Which of 10 crystals of space group Amm2 has a density of 13.74 g/cm³, within 0.40 g/cm³? To answer this, the density is computed for each candidate in turn, with optB86b-vdW in VASP 6.6.1. Known values of the mean atomic mass for all candidates are given in the table.

```
candidate  mean atomic mass (u)
TiTa2N3                   75.30
ZrTiW2N2                  89.13
Ta2WN3                    97.96
HfTiGe2                   92.90
Si3Ge5                    55.93
Nb3CN2                    53.12
Ta2NbN3                   82.80
Ta3CN2                    97.15
Ga4Sb3As                  89.89
Al4Sb3As                  68.52
```

Previous results for crystals of space group Amm2 show mean atomic mass and density rising together in most cases, those with a higher mean atomic mass having a higher density. This was used to direct the search.

1. For the first candidate, Al4Sb3As, the density comes out as 4.05 g/cm³.
2. This result is too low, so a crystal with a higher mean atomic mass is taken next: Ta3CN2, with 97.15 u. It gives 13.82 g/cm³.

This crystal is therefore the one sought.